**Search for a specified density among crystals of space group P-6m2**

Calculations with PBE in VASP 6.6.1 are used to search 12 crystals of space group P-6m2 for a density of 13.60 g/cm³, within 0.40 g/cm³. One candidate is calculated at a time. Each candidate is listed below together with its known mean atomic mass.

```
candidate     mean atomic mass (u)
Cd3BiAs2P                   103.86
Cd3Pb3B2C2                  100.45
Mn2PbSb                     109.71
Cs2Ca2Br3Cl3                 69.20
MgCo6P4                      45.62
Mg2ZnCdAgAu                  88.54
GaAgAu2                     142.88
Ag3I2Br                     109.55
LuYIr6B3C                   121.80
CsBa2AsBr2                  107.05
Zn3Ag                        76.00
Sc2Se2S                      55.98
```

The selection relies on a trend seen in earlier results for crystals of space group P-6m2: those with a higher mean atomic mass mostly have a higher density.

The search begins with Mn2PbSb. Its density is calculated as 8.55 g/cm³. The result lies below the target, so GaAgAu2 is taken next because of its higher mean atomic mass of 142.88 u. It gives 13.37 g/cm³. The crystal sought has thus been found after two runs.